# Tuning the strain along [100] under uniaxial stress to reach a chosen volume per atom in Al4CuAu (Cccm)

Take Al4CuAu (Cccm). We change its strain along [100] under uniaxial stress until the volume per atom is 15.736 Å³, within 0.020 Å³. The calculations are PBEsol, done in VASP 6.6.1. There are runs at -2.4, -1.2, 0, +1.2 and +2.4 %. Those are the only settings we can use.

The first run is at +2.4 %. It gives 15.937 Å³. Right now we are too high. From physics, stretching a crystal usually gives it more volume. So the next run should use 0 %. That run gives 15.827 Å³.

Draw a straight line through the last two runs. It hits the target at about -2.0 %. The nearest setting we can use is -2.4 %, and it gives 15.627 Å³. A linear estimate from the last two points puts the target near -1.1 %. We run at -1.2 %, the closest available setting. That gives 15.738 Å³. This is close enough to 15.736 Å³. We are done, after four runs.